Finding the biaxial strain in the (010) plane that gives BaPI (Cc) a target mean nearest-neighbour distance

Here we search for the biaxial strain in the (010) plane that brings the mean nearest-neighbour distance of BaPI (Cc) to 2.9367 Å within 0.0007 Å, using PW91 in SIESTA. Our choice is restricted to 0, +0.8, +1.6 and +2.4 %, because these are the only settings at which a run can be done.

We begin with 0 %, which gives 2.9306 Å.

At this point the value is too low. Recall that stretching a crystal usually moves its atoms apart. Following this, we move to +1.6 %, which gives 2.9443 Å.

The linear estimate from the two latest results is about +0.71 %. The closest setting to that is +0.8 %, which gives 2.9371 Å.

This matches the target of 2.9367 Å within the tolerance, so the search stops after three runs.

For reference, all of these runs are collected here in the order they were carried out.

```
strain (%)  mean nearest-neighbour distance (Å)
0                                        2.9306
1.6                                      2.9443
0.8                                      2.9371
```